## Finding a crystal with the wanted minimum direct gap among crystals that contain nitrogen

I was looking for one among 10 crystals that contain nitrogen with a minimum direct gap of 3.368 eV, to within 0.200 eV. Each candidate was calculated in turn in GPAW 26.7.0 using revPBE. Before these runs, the structures had already been relaxed with r2SCAN.

The mean atomic mass of each candidate was already known and is listed below.

```
candidate       mean atomic mass (u)
B3P2N (Imm2)                    18.1
NaNO3 (R-3c)                    17.0
CaCN2 (R-3m)                    20.0
In2BN3 (P3m1)                   47.1
Sc2BN3 (P3m1)                   23.8
AlIn2N3 (Imm2)                  49.8
Al2BN3 (P3m1)                   17.8
Y3Sc4N7 (Cm)                    38.9
Sn3N4 (P6_3/m)                  58.9
TaCuN2 (R-3m)                   68.1
```

In earlier results for crystals that contain nitrogen, the minimum direct gap was mostly smaller when the mean atomic mass was higher, which I used to pick the next candidate.

My first pick was Sn3N4, with a result of 0.185 eV. The result fell short, so the next pick was Sc2BN3, which has a lower mean atomic mass (23.8 u). That gave 2.137 eV. Too low, so I moved to a lower mean atomic mass and tried NaNO3, whose mean atomic mass is 17.0 u. The result was 3.431 eV. That matched the target of 3.368 eV within the tolerance, which made this crystal the answer.